## Finding a crystal of the required maximum zone-centre phonon frequency without LO shift among crystals that contain phosphorus

Which of these 16 crystals that contain phosphorus comes to a maximum zone-centre phonon frequency without LO shift of 283 cm⁻¹ within 30 cm⁻¹? Candidates are taken one at a time, with PET-OMat-S calculations in UPET 0.3.1.

From earlier work, the bulk modulus of each candidate is as follows.

| candidate | bulk modulus (GPa) |
|---|---|
| K4CdP2 (R-3m) | 16.0 |
| In5Sb2As2P (R3m) | 43.2 |
| Al2GaP2N (Cm) | 99.5 |
| Cs4PBr (R-3m) | 7.4 |
| Al4AsP2N (R3m) | 85.9 |
| Al3B3PN5 (P3m1) | 211.2 |
| Ti2V2Si4As3P (I4mm) | 139.9 |
| Ga2AsP (P-4m2) | 65.5 |
| Sn2PN (R-3m) | 92.3 |
| GaB2PN2 (I-4m2) | 192.1 |
| Al2Ga4Sb3P3 (Pm) | 56.8 |
| In2AsP (R-3m) | 59.6 |
| AlSb2P3 (I-4m2) | 52.5 |
| Ga2InSbP2 (I-4m2) | 56.3 |
| In3SbP2 (P3m1) | 46.0 |
| TiAlInP3 (P3m1) | 69.8 |

As a guide: in earlier results for crystals that contain phosphorus, a higher bulk modulus usually came with a higher maximum zone-centre phonon frequency without LO shift.

1. Starting with Ga2AsP: 332 cm⁻¹.
2. That is too high, so a crystal with a lower bulk modulus is next: Al2Ga4Sb3P3, whose bulk modulus is 56.8 GPa. It gives 390 cm⁻¹.
3. With Al2Ga4Sb3P3 the value moved away from the target rather than towards it, which shows that bulk modulus is not the whole story. The search continues. As the result is above the target, the next candidate should have a lower bulk modulus. In5Sb2As2P, at 43.2 GPa, comes out at 279 cm⁻¹.

That matches the target of 283 cm⁻¹. Search closed after three runs.